Which of 10 crystals of space group I4_1/amd has a band gap of 1.18 eV, within 0.10 eV? To find out, the band gap is calculated with r2SCAN in the unnamed code for one candidate at a time.

The table below lists the formation energy of each candidate, as known from earlier calculations.

| candidate | formation energy (eV/atom) |
|---|---|
| YVO4 | -3.30 |
| LuVO4 | -3.25 |
| LaVO4 | -3.29 |
| CaHfN2 | -1.70 |
| MgHfN2 | -1.68 |
| La2BiTe | -1.60 |
| WB | -0.38 |
| HfTiC2 | -1.04 |
| MnB | -0.47 |
| MoB2 | -0.28 |

We know from earlier results that, within crystals of space group I4_1/amd, a higher formation energy usually comes with a smaller band gap, and we let this guide the choice.

Starting with MnB, we obtain a band gap of 0.00 eV. Too low. Following the rule of thumb, we move to a lower formation energy and calculate La2BiTe (-1.60 eV/atom), which gives 0.00 eV. We are below the target, so a crystal with a lower formation energy comes next. For LuVO4, with -3.25 eV/atom, the value is 3.32 eV. To bring the value down, the next candidate is MgHfN2, with a higher formation energy, namely -1.68 eV/atom. Its result is 1.19 eV. This is close enough to the target of 1.18 eV, so this is the crystal we set out to find.